Minimum direct gap as a selection criterion for films with (001) faces

A crystal is sought among 10 films with (001) faces whose minimum direct gap lies within 0.090 eV of 1.686 eV. The candidates are calculated in turn with PBE, run in CP2K. Earlier calculations have already determined the mean nearest-neighbour distance of each candidate. These values are listed here.

```
candidate,crystal structure,film,mean nearest-neighbour distance (Å)
SrO(001),rock salt,13.0 Å,2.5535
CaWO4(001),I4_1/a,8.6 Å,1.8956
HfO2(001),rutile,8.0 Å,1.9895
CaO(001),–,"14 Å, Ca at the surface",2.3881
ZnO(001),rock salt,6.4 Å,2.1549
TiGe2O6(001),C2,17.6 Å,1.7703
Hg(001),bcc,7.6 Å,3.4810
Al2Ge2O7(001),C2/c,13.7 Å,1.7595
Ag4WO4(001),I4/mmm,9.7 Å,2.1190
BaSiN2(001),Cmce,11.3 Å,1.9829
```

For films with (001) faces, earlier results suggest that a larger mean nearest-neighbour distance usually comes with a smaller minimum direct gap, so the choice follows that trend.

1. For CaWO4(001), chosen first, the result is 4.107 eV.
2. This is too high, so a crystal with a larger mean nearest-neighbour distance is taken next: Hg(001), with 3.4810 Å. It gives 1.739 eV.

With a result this close to 1.686 eV, this crystal is the one looked for, and the search is complete.